Which of the 12 crystals that contain tantalum reaches a shear modulus of 76 GPa, within 4 GPa, follows from calculations with SevenNet-l3i5 in SevenNet 0.13.0, run for one candidate at a time. Each candidate already has a calculated volume per atom from earlier work, listed here:

| candidate | structure | volume per atom (Å³) |
|---|---|---|
| Na3Ta2SbO9 | P-3m1 | 12.5 |
| K6TaNbO16 | C2 | 16.1 |
| TaAs | NiAs type | 17.6 |
| TaNb | Cmmm | 18.3 |
| TaCoNiIr | Pmmm | 13.3 |
| TaAs | wurtzite | 20.7 |
| TaAsO | C2/m | 20.2 |
| Ta2V3C5 | P-6m2 | 10.1 |
| HfTaSiC | R3m | 14.8 |
| Sc2TaNbRu4 | P4/mmm | 16.2 |
| LuTa2AlO8 | P2 | 11.5 |
| Ta2WN3 | R32 | 10.5 |

For crystals that contain tantalum, earlier results link a larger volume per atom to a lower shear modulus in most cases. The choice of the next candidate follows this trend.

The first result, for Ta2WN3, is 146 GPa. The result exceeds the target. The search moves to a larger volume per atom and takes Sc2TaNbRu4 (16.2 Å³), which gives 51 GPa. A straight line through the last two results reaches the target at a volume per atom near 14.7 Å³. Nearest among those left is HfTaSiC (14.8 Å³), with a result of 78 GPa. This crystal is the one the search looks for, so the search stops here.